# A search of crystals that contain arsenic for a target minimum direct gap

The task is to find, among 9 crystals that contain arsenic, a crystal whose minimum direct gap is 3.87 eV, allowing a deviation of 0.10 eV. We calculate the candidates one after another with GLLB-SC in GPAW. The crystal structures used here had previously been relaxed with r2SCAN.

For every candidate the mean atomic mass is already known, as listed in the following table.

\begin{tabular}{lrr}
\hline
candidate & structure & mean atomic mass (u) \\
\hline
Ca2AsF & P-3m1 & 43.52 \\
GaInAsP & Pmm2 & 72.61 \\
Al3InAs4 & Amm2 & 61.93 \\
BAs & zinc blende & 42.87 \\
B2SbAs & R3m & 54.58 \\
GaAlAs2 & R3m & 61.64 \\
AlIn2As3 & Imm2 & 80.23 \\
AlInAsP & P3m1 & 61.92 \\
Ta2SbAsO8 & P1 & 57.21 \\
\hline
\end{tabular}

Among crystals that contain arsenic, a higher mean atomic mass has mostly gone together with a smaller minimum direct gap in earlier results. This helps us decide which candidate to try next.

We begin with GaInAsP. Its minimum direct gap comes out as 0.83 eV.

We are below the target, so we look for a lower mean atomic mass. The choice falls on BAs, with 42.87 u, which gives 3.86 eV.

Since the value lies within the tolerance, this is the crystal we set out to find. In total the search required two runs.